For TlReS4 (I4_1/amd), the pressure is varied until the calculated minimum direct gap equals 1.578 eV within 0.020 eV. All runs use HSE06@PBE in GPAW. Structural relaxation was carried out in advance with PBE, not with the method used for the values reported here. Calculations are available only at the following settings: 0, 1, 2 and 3 GPa.

The first run, at 0 GPa, gives 1.858 eV. The first run used the setting at one end of the available range, and its result was too high. Only settings on one side therefore remain, and the next run uses 1 GPa. It gives 1.714 eV. Drawing a straight line through the two most recent results gives an estimate of about 1.9 GPa. At 2 GPa, the nearest setting available, the value is 1.583 eV. The result agrees with the target of 1.578 eV within the tolerance, so no further runs are needed.